The task: find one of 12 films with (001) faces that contain carbon whose work function is 4.36 eV, within 0.05 eV. We calculate candidates one by one with PBEsol in VASP. For each candidate, earlier calculations provide the mean nearest-neighbour distance. We list these values below.

```
candidate         crystal structure                     film  mean nearest-neighbour distance (Å)
HfTa2C3(001)                 I4/mmm                   13.5 Å                               2.1879
Si3SnC6(001)                      –   8 Å, Sn at the surface                               1.6977
HfNb2CN2(001)                  Immm                    9.4 Å                               2.1400
Ti2Ta2Nb2C3(001)               C2/m                   14.5 Å                               2.1210
Nb2CN(001)                     Pmmn                    6.3 Å                               2.1271
TiC(001)                  rock salt                   17.2 Å                               2.1153
ZrVC2(001)                        –    9 Å, V at the surface                               2.0597
TaNb2C3(001)                 I4/mmm                   13.4 Å                               2.1651
VC(001)                   rock salt                   18.5 Å                               2.0196
Hf3Nb2C5(001)                     –  12 Å, Nb at the surface                               2.1745
Ta3V2C5(001)                      –   11 Å, V at the surface                               2.0993
Ta2C(001)                      Pbcn                    5.4 Å                               2.0843
```

Earlier data on films with (001) faces that contain carbon show a trend. Those with a larger mean nearest-neighbour distance mostly have a smaller work function. We let this trend guide the search.

Nb2CN(001) goes first. It gives 3.38 eV.

Below the target. Next comes VC(001), with a smaller mean nearest-neighbour distance of 2.0196 Å. It gives 4.34 eV.

This crystal meets the target. No further calculation is needed.